**Strain along [010] under uniaxial stress as a means to set the volume per atom of HfTiTaVSi8 (Cm)**

Using VASP with PBEsol, we search for the strain along [010] under uniaxial stress that brings the volume per atom of HfTiTaVSi8 (Cm) to 14.39 Å³ within 0.01 Å³. Calculations are available only at -1, 0, +1 and +2 %.

A first calculation at 0 % yields 14.34 Å³. The value is too low. Since stretching a crystal usually gives it more volume, the next setting is +2 %, which gives 14.44 Å³.

The linear estimate is about +1.0 %. Its nearest available setting, +1 %, returns 14.39 Å³. This satisfies the tolerance, and the search is complete after three runs.